Among 14 crystals of space group P3m1, we seek one with a density of states near the Fermi level of 0.368 states/eV per atom within 0.020 states/eV per atom. The calculations use revTPSS as implemented in VASP, one candidate at a time. Previous calculations provide the volume per atom for all candidates. The table below collects them.

```
candidate   volume per atom (Å³)
TaWSi2C4                   11.83
Ga2AsN                     16.74
TaVC                       12.27
MnCdTeSe                   23.67
TiNbWN3                    10.12
TiNbMoN3                   10.09
B2SbN                      11.90
HfTiPC                     13.79
HfTiMo2CN3                 10.53
Ga2PN                      15.68
HfTiCN                     10.94
TaNbC                      13.89
Ga2SbP                     24.35
Al5NiCuPt2                 16.13
```

Previous results on crystals of space group P3m1 indicate that the density of states near the Fermi level is mostly lower where the volume per atom is larger. The search relies on this trend. HfTiMo2CN3 is calculated first. The result is 0.666 states/eV per atom. Since the value is above the target, we try Ga2AsN, with a larger volume per atom of 16.74 Å³. This gives 0.136 states/eV per atom. Fitting a straight line to the last two results gives a volume per atom of about 14.02 Å³. Of the candidates left, TaNbC lies closest with 13.89 Å³. The calculation returns 0.283 states/eV per atom. The last two results define a straight line. It meets the target at a volume per atom of roughly 12.24 Å³. We take TaVC (12.27 Å³), the nearest candidate left, and obtain 0.356 states/eV per atom. The target, 0.368 states/eV per atom, is thus met by this crystal. In total the search took four runs.